### Finding the biaxial strain in the (0001) plane that gives TaNbVN3 (P3m1) a chosen density

Using SevenNet-0 in SevenNet 0.13.0, we search for the biaxial strain in the (0001) plane at which the density of TaNbVN3 (P3m1) equals 9.320 g/cm³, give or take 0.020 g/cm³. Since calculations could be done at 0, +1.2, +2.4 and +3.6 % only, the question must be answered among these values.

We begin at 0 % and obtain 9.647 g/cm³. +1.2 % is the next choice: the value is too high, and stretching a crystal usually lowers its density. It yields 9.476 g/cm³. Fitting a straight line to the last two runs puts the target at about +2.3 %. We take +2.4 %, as close as we can get, and find 9.313 g/cm³. The result is therefore acceptable and no further runs are needed.